Among 11 crystals that contain iodine, the target is a volume per atom of 30.652 Å³ to within 0.700 Å³. Calculations use optB88-vdW in CP2K and treat one candidate at a time. The following table gives the known mean atomic mass of every candidate.

```
candidate         structure  mean atomic mass (u)
LiScI2N2             P2_1/c                  55.6
CsSnICl2             P4/mmm                  89.9
ScInPI                 P4mm                  79.4
YPbAsI2               P-6m2                 125.0
HgPI2N                 Amm2                  99.9
CsSnI3     cubic perovskite                 126.5
ZrI4                   P2/c                 119.8
Ca2PI                  R-3m                  59.5
GeIBr                  P3m1                  93.1
YAgI2F2                 R3m                  81.4
Ag2SnPbI6              P4/m                 130.3
```

Among crystals that contain iodine, a higher mean atomic mass has mostly gone with a larger volume per atom in earlier results, and the search uses this as a guide. The first candidate is YPbAsI2, with a volume per atom of 45.220 Å³. That is too high, so a crystal with a lower mean atomic mass comes next: ScInPI, with a mean atomic mass of 79.4 u. It gives 30.732 Å³. This crystal fits the requirement within the tolerance, which completes the search after two runs.